## Crystals that contain aluminium: identification of a crystal with a specified minimum direct gap

Which of 15 crystals that contain aluminium has a minimum direct gap of 2.081 eV, within 0.100 eV? The minimum direct gap is calculated with HSE06@PBE in GPAW 26.7.0, one candidate at a time. The calculations used structures previously relaxed with PBE. Known mean atomic masses of the candidates:

| candidate | mean atomic mass (u) |
|---|---|
| YAlGaN3 (Imm2) | 38 |
| AlGaIn2P4 (Pm) | 56 |
| Rb6AlTlO6 (Cm) | 60 |
| Ga3AlAs4 (Amm2) | 67 |
| Al5Sb2As2P (Cm) | 56 |
| AlSbO4 (P3_121) | 35 |
| Al2WSnO8 (Cm) | 40 |
| Al3AsP2 (I-4m2) | 36 |
| TaAlPb2O6 (P4/mmm) | 72 |
| MgAl4CdO8 (F-43m) | 27 |
| LaAl2BiO6 (R32) | 50 |
| Al2Ga2As3P (Cm) | 56 |
| Al3GaAs2P2 (Pmm2) | 45 |
| AlIn3N4 (P-43m) | 53 |
| Al8GaInP10 (Cm) | 36 |

In earlier results for crystals that contain aluminium, the minimum direct gap is mostly smaller where the mean atomic mass is higher. This was taken as a guide for the search among crystals that contain aluminium.

The search begins with YAlGaN3, which gives 2.412 eV.

Too high. Next is Al2WSnO8, whose mean atomic mass is higher (40 u). Result: 3.948 eV.

The result for Al2WSnO8 moved away from the target, against the rule of thumb. The mean atomic mass is therefore not all that counts. The search is continued. To bring the value down, AlGaIn2P4 is calculated (mean atomic mass 56 u, higher): 1.665 eV.

The target corresponds, by a straight line through the two latest results, to a mean atomic mass of about 53 u. AlIn3N4 is closest at 53 u. It gives 1.334 eV.

Contrary to expectation, AlIn3N4 lies further from the target. So the mean atomic mass alone does not decide the outcome, and the search goes on. To raise the value, Al3GaAs2P2 is calculated (mean atomic mass 45 u, lower): 2.150 eV.

This result meets the target of 2.081 eV, so the crystal sought has been found, after five runs.